Finding a crystal with a target minimum direct gap among crystals with the zinc-blende structure

To find a minimum direct gap of 2.058 eV, within 0.100 eV, among 9 crystals with the zinc-blende structure, I ran PBEsol+D3 calculations in SIESTA for one candidate after another. The table below gives the mean nearest-neighbour distance of the candidates, taken from earlier calculations.

```
candidate  mean nearest-neighbour distance (Å)
MgO                                       1.99
BN                                        1.56
GaN                                       1.95
AlSb                                      2.67
BP                                        1.97
MgSe                                      2.56
ZnS                                       2.32
CuI                                       2.55
SiC                                       1.89
```

The choice of the next candidate is guided by earlier results for crystals with the zinc-blende structure, in which a larger mean nearest-neighbour distance mostly coincided with a smaller minimum direct gap.

The calculation for SiC, the first candidate, gives 4.452 eV. The value is too high. Moving to a larger mean nearest-neighbour distance, the next candidate was ZnS, with 2.32 Å, and it gave 2.432 eV. Since the result is above the target, I chose a crystal with a larger mean nearest-neighbour distance, namely CuI (2.55 Å), which gave 1.634 eV. After three runs, the search has not found a suitable crystal. The results and the guiding rule place the wanted mean nearest-neighbour distance between 2.32 Å and 2.55 Å, yet no candidate left to try lies in that interval. The nearest value came from ZnS, with 2.432 eV.